For NaLiTa2O6 (R3), we search for the strain along [11-20] under uniaxial stress that gives a mean nearest-neighbour distance of 2.0025 Å within 0.0020 Å, using PBE in VASP. A run is possible at -4.5, -3, -1.5 and 0 %, and at no setting in between or beyond.

The first run, at -1.5 %, gives 1.9911 Å.

Because the value is too low and stretching a crystal usually moves its atoms apart, the search chooses 0 % next. That run returns 2.0011 Å.

The target, 2.0025 Å, is reached within the tolerance, and the search stops.